# CoIr (P4/nmm): lattice parameter c controlled by share of Ir replaced by Mn

The target is a lattice parameter c of 13.58 Å for CoIr (P4/nmm), to within 0.04 Å. The setting varied is share of Ir replaced by Mn, and each run uses SevenNet-l3i5 in SevenNet. The data cover the settings 0, 6.25, 12.5 and 25 % and no others.

A first calculation at 0 % returns 13.72 Å.

Too high a value at the very first setting, which lies at one end of the range, leaves settings on one side only. Of these, 6.25 % is tried next and gives 13.57 Å. Here the result is close enough to 13.58 Å to fall within the tolerance, which ends the search.